The aim is to find the biaxial strain in the (001) plane at which the density of CsF (rock salt) comes to 4.56 g/cm³, within 0.02 g/cm³, using PBEsol calculations in Quantum ESPRESSO 7.5. The accessible settings are limited to 0, +1.5, +3 and +4.5 %, and no intermediate values can be run.

The search starts at +1.5 %, which gives 4.70 g/cm³. Physically, stretching a crystal usually lowers its density. The value so far being too high, the next run uses +3 % and produces 4.60 g/cm³. The last step went the right way but not far enough, so the next run is at +4.5 %, further on. It gives 4.50 g/cm³. The search ends without a match. Settings +3 % and +4.5 % are neighbours, and their results bracket the target of 4.56 g/cm³, yet both fall outside the tolerance. Of the two, +3 % comes closest at 4.60 g/cm³. Linear interpolation places the target at about +3.6 %.

Below, each run described above appears in the sequence in which it was performed.

```
strain (%)  density (g/cm³)
1.5                    4.70
3                      4.60
4.5                    4.50
```